For Fe2Ni3 (R-3m), the biaxial strain in the (0001) plane is sought at which the density equals 8.66 g/cm³ to within 0.01 g/cm³. The calculations use EAM in LAMMPS. Only the settings -0.75, 0, +0.75 and +1.5 % are available for runs.

The initial run at 0 % gives a value of 8.77 g/cm³. It is known that stretching a crystal usually lowers its density. With the current value too high, this points to +0.75 % as the next setting, which gives 8.67 g/cm³. The target is 8.66 g/cm³, and this result falls within the tolerance. The search ends after two runs.